This search looks for the biaxial strain in the (10-10) plane at which InP (wurtzite) reaches a minimum direct gap of 0.533 eV, within 0.005 eV. I ran the calculations with vdW-DF3-opt2 in Quantum ESPRESSO. The geometries come from a prior relaxation with HSE06. Only the settings -2.4, -1.6, -0.8 and 0 % are open to me for calculations.

I began with a run at 0 %, which gave 0.495 eV. I started at the end of the available range and got a value that was too low. That leaves only the settings on one side, and I continued with −1.6 %, which gave 0.565 eV.

A straight line through the last two runs reaches the target at about −0.87 %. The nearest available setting is −0.8 %, which gave 0.533 eV. The result lies within the tolerance of the target, so no further runs are needed.